Going through crystals of space group P2/m for one with the wanted density

We want a crystal with a density of 3.5 g/cm³, within 0.4 g/cm³, from a list of 13 crystals of space group P2/m. Method: PBEsol, program: VASP, one candidate per run.

The mean atomic mass of each candidate is already known:

```
candidate    mean atomic mass (u)
CsRbSnPbCl6                  75.7
Fe4Ni5Pt                     71.2
SrCaHg4Bi4                  176.6
Hf3TiO8                      59.3
V2PNO                        32.6
Al3Cu2Ag                     52.7
AgAuPt2                     173.8
Al8CoNi4Pt                   50.3
WMo3O8                       50.0
HfV3O8                       38.3
Co3Ni                        58.9
NaScZn4P4                    45.3
HfTa2C3                      96.1
```

The choice is guided by earlier results for crystals of space group P2/m, where a higher mean atomic mass mostly came with a higher density. The first run is Fe4Ni5Pt, giving 10.5 g/cm³. Too high, so we chose V2PNO, with a lower mean atomic mass of 32.6 u. It gives 3.7 g/cm³. That matches 3.5 g/cm³ within the tolerance, so this is our crystal.